Here we search 9 crystals that contain cobalt for one whose volume per atom comes to 11.82 Å³ within 0.30 Å³. Calculations with PBE in VASP are run for one candidate at a time.

We do not need to calculate the mean atomic mass, because it is already known for all candidates, and the table lists it.

```
candidate,mean atomic mass (u)
ZrCoSi2 (Pmn2_1),51.6
BaCo8P4 (I4/m),56.4
Ba3Co4Ge16 (I4/mmm),78.7
CoNiSi (half-Heusler),48.6
Fe3Co3Pt2 (P-4m2),91.8
ZrCoAs (P-42m),75.0
Ta3Co2NiB (Fd-3m),104.3
MnTl2CoBr6 (P-3m1),100.2
DyCoB4 (Pbam),44.1
```

For crystals that contain cobalt, earlier results show that the mean atomic mass and the volume per atom mostly rise together, so that a higher mean atomic mass goes with a larger volume per atom. We used this trend to pick the next candidate. First we calculate ZrCoSi2, which gives 14.30 Å³. The result is above the target. Following the rule of thumb, we turn to a lower mean atomic mass and try DyCoB4 (44.1 u), which gives 9.47 Å³. Drawing a straight line through the last two results, we expect the target near a mean atomic mass of 47.7 u. The closest remaining candidate is CoNiSi (48.6 u), which yields 12.84 Å³. At this point the search comes to an end. The rule and the results so far call for a mean atomic mass between 44.1 u and 48.6 u, but every candidate still untried lies outside that range. The closest value obtained was 12.84 Å³, for CoNiSi.